At which biaxial strain in the (0001) plane does the density of WTe2 (P6_3/mmc) come to 9.751 g/cm³, within 0.030 g/cm³? We answer this with PBE+rVV10L calculations in VASP 6.6.1. Runs are available at -4.5, -3, -1.5 and 0 % and at no other setting.

The first run, at 0 %, gives 9.515 g/cm³.

It is known that stretching a crystal usually lowers its density. As the present result is too low, the search continues with -1.5 % and finds 9.735 g/cm³.

That meets the target of 9.751 g/cm³ within the tolerance, and the search stops after two runs.